Target: a volume per atom of 24.7 Å³, within 0.6 Å³. Candidates: 11 crystals of three elements. Method: SevenNet-0 in SevenNet 0.13.0, one candidate per run. The following table lists the candidates with their mean atomic masses, which are known beforehand.

| candidate | structure | mean atomic mass (u) |
|---|---|---|
| NbVC2 | P4/mmm | 41.97 |
| LuTaS4 | P-4m2 | 80.69 |
| Gd3TiC | Pm-3m | 106.33 |
| Ba3PbO4 | Amm2 | 85.40 |
| GaIn6Sb7 | R3m | 115.07 |
| ZnSn4O5 | R-3m | 62.02 |
| Lu2Hf2O7 | Fd-3m | 74.45 |
| GdPtBi | P4_2/mmc | 187.10 |
| Al3SbAs2 | Cm | 58.76 |
| TaPbSe2 | P-6m2 | 136.52 |
| Mg2Cu3O5 | R3m | 31.92 |

Earlier results for crystals of three elements show that those with a higher mean atomic mass mostly have a larger volume per atom. This guides the choice of candidates.

For LuTaS4, the first candidate, the calculated volume per atom is 20.0 Å³. Below target. Next is Gd3TiC, with a higher mean atomic mass (106.33 u). Result: 25.1 Å³. With this result the target of 24.7 Å³ is met. This is the crystal sought.